# Finding the strain along [010] under uniaxial stress that gives K2NaGaP2 (Ibam) its target minimum direct gap

This memo tracks a search: for K2NaGaP2 (Ibam), what strain along [010] under uniaxial stress brings the minimum direct gap to 1.44 eV within 0.01 eV? Each run uses revPBE in GPAW. Structural relaxation was done separately and earlier, with PBE. Keep in mind that the calculations can only be done at -3, -1.5, 0, +1.5 and +3 %.

Our first run is at 0 %. It comes out at 1.49 eV. That is too high, and one run does not show which way to move, so the second run goes at -3 %. It gives 1.56 eV. A linear estimate from the last two points puts the target near +2.1 %, so we run the closest setting, +1.5 %, and get 1.44 eV. That result is within the tolerance, which wraps up the search after three runs.